### The bulk modulus across crystals of space group P-3m1 and how to hit a target

The aim here is to find, among 12 crystals of space group P-3m1, one with a bulk modulus of 163.02 GPa to within 7.00 GPa. Each candidate is calculated in turn using PET-OMat-S in UPET.

The mean nearest-neighbour distance of every candidate is already known from earlier calculations. The table below collects these values.

```
candidate   mean nearest-neighbour distance (Å)
Cu5AuSn6                                  2.646
CaMg2Sb2                                  2.952
Mg3Bi2                                    2.999
Ni7RuSi4                                  2.342
BaSrPt2AsP                                2.759
CoRu4                                     2.597
InAuSn2                                   2.932
Sc3CoCu2                                  2.739
Mn2Pd                                     2.678
ScAl2BiO6                                 1.954
MnFeNi2Ge2                                2.429
NiIr2Si6                                  2.414
```

Looking at earlier results for crystals of space group P-3m1, a larger mean nearest-neighbour distance usually comes with a lower bulk modulus. The search makes use of this.

1. The search opens with ScAl2BiO6, and its bulk modulus is 172.97 GPa.
2. The last result is too high, which points to a crystal with a larger mean nearest-neighbour distance. For Ni7RuSi4, with 2.342 Å, we get 211.63 GPa.
3. The outcome for Ni7RuSi4 runs against the rule of thumb, so the mean nearest-neighbour distance cannot be all that matters. We proceed with the remaining candidates. With the result above the target, we try MnFeNi2Ge2, whose mean nearest-neighbour distance of 2.429 Å is larger. Its result is 124.90 GPa.
4. The last two results, joined by a straight line, suggest a mean nearest-neighbour distance of about 2.391 Å. The closest remaining match is NiIr2Si6, with 2.414 Å, giving 165.14 GPa.

This is the crystal we were looking for, so the search stops here.